I looked for one of 17 crystals of space group P4/mmm with an effective electron mass of 0.512 mₑ within 0.020 mₑ, calculating the candidates one by one with PBE in VASP 6.6.1.

The table below gives the minimum direct gap for each candidate, taken from earlier calculations.

```
candidate	minimum direct gap (eV)
Ca2ZrSnO6	2.914
Mg6TeSe2S3	1.807
NaLaSn2O6	1.888
Ca2ZrPbO6	2.097
RbLaZr2O6	3.195
RbKIBr	3.976
Ba4Sn5PbO15	1.043
Sr2GaAgO4	1.679
HfSn2Pb3O9	2.172
RbYHf2O6	3.354
Ti2Ge3SnO9	2.103
Sr3Zr2HfO9	3.696
CaPbTe2	1.090
SrZrAl2O6	2.306
ScH2F	2.201
SrLi4S2Br2	2.659
CaGeSn2O6	2.460
```

Within crystals of space group P4/mmm, earlier results point to a larger effective electron mass for those with a larger minimum direct gap in most cases, so I used that as a guide.

1. For Ca2ZrSnO6, the first candidate, the effective electron mass came out as 0.320 mₑ.
2. Being below the target, this pointed towards a larger minimum direct gap, so I took RbYHf2O6 next, with a minimum direct gap of 3.354 eV, and got 0.527 mₑ.

So this is the crystal in question, and the search ended after two runs.